I look among 14 crystals of space group C2/m for one with a formation energy of -2.5106 eV/atom within 0.0900 eV/atom, calculating each candidate in turn with PBE in VASP.

Below, the candidates are listed with their known mean atomic mass.

```
candidate,mean atomic mass (u)
Sc3In2N5,43.45
MnFeNi2,57.04
Sn3SeS2,83.20
Ti2V2WMo,79.57
Sc2Al2InN5,32.87
Ag2SnPbS4,83.74
Pr2CrGa2,94.65
Ba5Al8Fe,68.45
Si3SnO8,27.58
Ca4NbSbS8,45.10
MgMnS2,35.84
Ge4Sn,81.85
Li3Al2GaO6,20.04
Sr2LaTaAs4,99.35
```

In earlier results for crystals of space group C2/m, the formation energy mostly rises with the mean atomic mass, so a higher mean atomic mass points to a higher formation energy. I picked candidates on that basis.

The first candidate is Sn3SeS2, with a formation energy of -0.4214 eV/atom.

That is too high, so I take a crystal with a lower mean atomic mass next: Li3Al2GaO6, with 20.04 u. It gives -2.4728 eV/atom.

This is the crystal I was looking for.